### Selecting one of the crystals of space group P2/m that contain tellurium by its lattice parameter b

Among 11 crystals of space group P2/m that contain tellurium, we look for a lattice parameter b of 3.703 Å. A deviation of up to 0.030 Å is accepted. Candidates are calculated one by one with PBEsol, using the unnamed plane-wave code. Each candidate has a known mean atomic mass, as follows:

```
candidate     mean atomic mass (u)
Sn4Te2SeS                      105
Li2YSbTe2Se2                    80
Zn4Te2SeS                       78
ZnSnPb2Te4                     139
TiZnTe4                        104
BeSnPb2Te4                     132
Pb4Te2SeS                      149
CrMoTe2C2                       71
ZrTaTe2Se2                     114
Ge4Te2SeS                       82
MgSnPb2Te4                     133
```

For crystals of space group P2/m that contain tellurium, a higher mean atomic mass mostly means a larger lattice parameter b. We use this to choose the next candidate.

First candidate: Pb4Te2SeS. Result: 4.400 Å. Too high. We move to a lower mean atomic mass and pick Sn4Te2SeS, whose mean atomic mass is 105 u. This gives 4.297 Å. This is too high. So the next crystal should have a lower mean atomic mass. We take CrMoTe2C2, with mean atomic mass 71 u. It gives 3.131 Å. A straight line through the last two results reaches the target at a mean atomic mass near 88 u. The closest candidate still left is Ge4Te2SeS (82 u), which gives 4.024 Å. A straight line through the last two results puts the target at a mean atomic mass of about 78 u. Of the remaining candidates, Zn4Te2SeS comes nearest (78 u). It gives 3.776 Å. Result: no match. By the search rule and the data so far, the mean atomic mass should lie between 71 u and 78 u. The remaining candidates all fall outside this range. Closest result: Zn4Te2SeS, with 3.776 Å.